**Which of the crystals that contain lead meets a set minimum direct gap**

Which of 10 crystals that contain lead has a minimum direct gap of 1.7 eV, within 0.1 eV? To answer this, PBE calculations in Quantum ESPRESSO were run for one candidate at a time.

The candidates and their known mean atomic masses are listed below.

| candidate | mean atomic mass (u) |
|---|---|
| ZrTi2Pb3O9 (Cmm2) | 63.50 |
| TaAlPb2O6 (Pmm2) | 71.83 |
| MgPbTeSe (R3m) | 109.52 |
| SnPbTeS (R3m) | 121.39 |
| SnPb4SeS4 (R3m) | 115.47 |
| BaZn4Pb7S12 (Pm) | 93.08 |
| BaHgPbSe3 (P-6) | 130.34 |
| Zn5Pb2SeS6 (R3m) | 72.33 |
| RbPb2IO6 (Fm-3m) | 72.28 |
| Sn2Pb3Te3Se2 (I4mm) | 139.98 |

For crystals that contain lead, earlier results indicated that the minimum direct gap was mostly smaller when the mean atomic mass was higher. Candidates were picked on that basis.

The search began with MgPbTeSe, which gave 1.0 eV. Too low. A lower mean atomic mass was sought, and BaZn4Pb7S12, at 93.08 u, gave 1.6 eV. It matched 1.7 eV within the tolerance, which identified it as the crystal looked for. The search took two runs.